The aim is to find, among 8 crystals that contain lanthanum, one with an effective electron mass of 0.359 mₑ, within 0.008 mₑ. We calculate the effective electron mass for one candidate at a time with rev-vdW-DF2 in VASP 6.6.1.

The band gap of every candidate is already known from earlier calculations:

```
candidate   structure  band gap (eV)
LaNbPb2O6        Pmm2            1.8
La2GeI2          R-3m            0.4
La2GeBr2         R-3m            0.4
La2BeSb2Te      P-6m2            0.5
La2Te2S          R-3m            0.9
LaScO3          P-6m2            1.5
LaScO3           P2/m            2.8
La2GeCl2         R-3m            0.4
```

The choice is guided by earlier results for crystals that contain lanthanum, where the effective electron mass is mostly larger when the band gap is larger. Starting with LaScO3 (P-6m2), we get 0.554 mₑ. Since that is too high, we pick La2Te2S, whose band gap is smaller at 0.9 eV. Its result is 0.512 mₑ. Too high. We move to a smaller band gap and try La2BeSb2Te (0.5 eV), which gives 0.534 mₑ. That went the wrong way: La2BeSb2Te is further from the target, which shows that the band gap doesn't decide everything. We carry on. Since that is too high, we pick La2GeI2, whose band gap is smaller at 0.4 eV. Its result is 0.361 mₑ. With 0.361 mₑ, La2GeI2 reaches the target. It took four runs.